Pressure needed for a given change in volume per atom in VC (rock salt)

The question here is at which pressure the change in volume per atom of VC (rock salt) reaches −2.311 %, within 0.300 %. It is answered with GFN1-xTB calculations in tblite. Calculations for this entry are available only at 5, 10, 15 and 20 GPa.

The opening run is made at 20 GPa and comes out at −7.883 %. The opening run sat at the end of the available range and fell short of the target. Only one direction is left to try, so 15 GPa follows, with a result of −6.159 %. By a linear estimate from the last two runs, the target should lie near 3.8 GPa. Using the closest available setting, 5 GPa, gives −2.247 %. The value is close enough to the target of −2.311 %, which ends the search after three runs.